# Search over pressure for a set mean nearest-neighbour distance of Ti3TaNb4Ru8 (P4mm)

Target: a mean nearest-neighbour distance of 2.6349 Å for Ti3TaNb4Ru8 (P4mm), within 0.0030 Å. To get there, the pressure is changed and each run is calculated in UPET with PET-OMat-S. The available settings are 0, 4, 8 and 16 GPa, and no others can be run.

Starting at 0 GPa, the calculation gives 2.6874 Å. So far the value is too high. Known from physics: pressure usually brings the atoms closer together. Next run uses 4 GPa and gives 2.6729 Å. Straight-line estimate: 14.5 GPa. The run at 16 GPa, nearest to it, yields 2.6350 Å. That is within the tolerance of the target, so the search stops here.